For Ca4BiAs (I4mm), we look for the pressure that brings the lattice parameter c to 16.205 Å, within 0.009 Å. Each run uses PBEsol in VASP. Here the calculations cover 0, 0.5, 1, 1.5 and 2 GPa and no other settings.

Running first at 0 GPa, we get 16.304 Å. Right now we are too high. Here the physics helps: pressure usually shortens the lattice parameters. That points us to 1 GPa, which gives 16.208 Å. That is within the tolerance, so we stop here after two runs.